## A target volume per atom among crystals of space group P6_3/mcm

We look for a crystal among 12 crystals of space group P6_3/mcm whose volume per atom is 26.9 Å³, to within 0.7 Å³. Each candidate is calculated in turn, using PBE+U in VASP.

Below, the candidates are listed with their known mean atomic mass.

| candidate | mean atomic mass (u) |
|---|---|
| Eu5MgSb3 | 127.71 |
| Cr2InFe3O9 | 35.36 |
| Gd3TiSb5 | 125.38 |
| Gd3MnPb3Bi2 | 174.03 |
| Gd3Ho2Ga3 | 126.35 |
| Eu3Dy2Rh3 | 136.20 |
| Nd2Eu3Sb3 | 138.71 |
| Gd2Er3Si3C | 101.39 |
| Gd2Zr3Ir3 | 145.60 |
| Eu5Ge3B | 109.83 |
| Rb3KMn2O6 | 41.78 |
| Gd5Si3C | 98.06 |

Earlier results indicate a rule for crystals of space group P6_3/mcm. Those with a higher mean atomic mass mostly show a larger volume per atom. The search relies on this rule. First, Gd3TiSb5 is calculated. The result is 26.0 Å³. The value is below the target. The next candidate needs a higher mean atomic mass. Eu5MgSb3 has 127.71 u and gives 32.6 Å³. This is too high. A crystal with a lower mean atomic mass is next: Gd3Ho2Ga3, with 126.35 u. It gives 26.6 Å³. This matches the target of 26.9 Å³ within the tolerance. It is the crystal that was sought.